### Finding the biaxial strain in the (0001) plane at which AuSn (NiAs type) reaches a target density

Calculations with PET-OMat-S in UPET are used to locate the biaxial strain in the (0001) plane at which AuSn (NiAs type) has a density of 10.66 g/cm³, within 0.03 g/cm³. Calculations are available only at -2.4, -1.2, 0, +1.2 and +2.4 %.

The search starts at 0 %, where the result is 10.98 g/cm³.
It is known that stretching a crystal usually lowers its density. Given a result that is too high, the search continued with +1.2 %, which gave 10.83 g/cm³.
A linear estimate from the last two runs places the target near +2.6 %. The closest setting that can be used is +2.4 %, and it yields 10.66 g/cm³.
With this result inside the tolerance, the search is complete.

All runs described in this section are collected in the following table, in the order in which they were performed.

| strain (%) | density (g/cm³) |
|---|---|
| 0 | 10.98 |
| 1.2 | 10.83 |
| 2.4 | 10.66 |